Share of S replaced by Se needed to reach a target lattice parameter a in WS2 (R3m)

The task is to find the share of S replaced by Se at which WS2 (R3m) has a lattice parameter a of 3.22 Å, to within 0.01 Å. The calculations use PBE+D3(BJ) in VASP. For this question, results exist at 0, 25, 50, 75 and 100 % only.

At 100 %, the starting point, the result is 3.29 Å.

The search began at one boundary of the settings, where the value proved too high. Moving to the only side left, it tries 50 % and finds 3.22 Å. Since this lies within the tolerance, the search is finished.